Log: minimum direct gap of MgO (rock salt) as a function of pressure

I want to find the pressure at which the minimum direct gap of MgO (rock salt) reaches 5.065 eV, within 0.020 eV, using PBE+D2 calculations in ABINIT. For this, I am restricted to runs at 0, 1.5, 3 and 4.5 GPa.

First setting tried: 1.5 GPa. Result: 4.951 eV.

That is too low, and one run does not tell me which way to go, so I made a second run at 0 GPa. It gives 4.869 eV.

A straight line through the last two runs reaches the target at about 3.6 GPa. The nearest setting available is 3 GPa, which gives 5.031 eV.

Closer, but not there yet. Going further in the same direction, 4.5 GPa gives 5.109 eV.

Neither 3 GPa nor 4.5 GPa gets within tolerance of the target, although 5.065 eV lies between their results and they are adjacent settings. I note 3 GPa as the closest, with 5.031 eV. A straight line through both results crosses 5.065 eV at about 3.7 GPa.